Using SevenNet and SevenNet-0, we search for the pressure at which HfTiPb2O6 (P4/mmm) reaches a change in volume per atom of -1.708 % within 0.100 %. Calculations are available only at the following settings: 1.5, 3, 4.5 and 6 GPa.

A first calculation at 1.5 GPa returns -0.891 %. Here the first result is too high, and it came from an extreme setting. That leaves settings on one side only. Taking 3 GPa next, we obtain -1.748 %. Since this result is within the tolerance of the target, no further run is needed.